Finding a target band gap among crystals of space group R3

Which of 11 crystals of space group R3 has a band gap of 2.310 eV, within 0.100 eV? This is answered by calculating the band gap of one candidate at a time, with WC in GPAW 26.7.0. All crystal structures in this set come from an earlier relaxation with r2SCAN. Below, the candidates are listed with their mean atomic mass, which did not need to be calculated for the search.

| candidate | mean atomic mass (u) |
|---|---|
| Ti2Al9NiPt3 | 65.5 |
| CuAuSn2 | 124.5 |
| Na2TaNbO6 | 41.6 |
| NaLiNb2O6 | 31.2 |
| ScAl2GaSe6 | 64.2 |
| ScAl2GaO6 | 26.5 |
| ScAl2GaS6 | 36.1 |
| ScGa2InO6 | 39.5 |
| Ru4Si3Ge | 70.1 |
| Al2Se3 | 58.2 |
| Cu3AuPd2Sn6 | 109.4 |

Among crystals of space group R3, earlier results suggest that the band gap mostly falls as the mean atomic mass rises. The search uses this to choose the next candidate. First, Al2Se3 is calculated. Its band gap is 0.930 eV. That is below the target. The next candidate therefore has a lower mean atomic mass: NaLiNb2O6, at 31.2 u, which gives 3.268 eV. A linear estimate from the last two results places the target near a mean atomic mass of 42.3 u. The closest remaining candidate is Na2TaNbO6, at 41.6 u. It gives 2.796 eV. The search ends here without a match. Judging by the results so far and by the rule that guided the search, the wanted crystal should have a mean atomic mass between 41.6 u and 58.2 u, but none of the untried candidates lies in that range. The closest result was that of Na2TaNbO6, at 2.796 eV.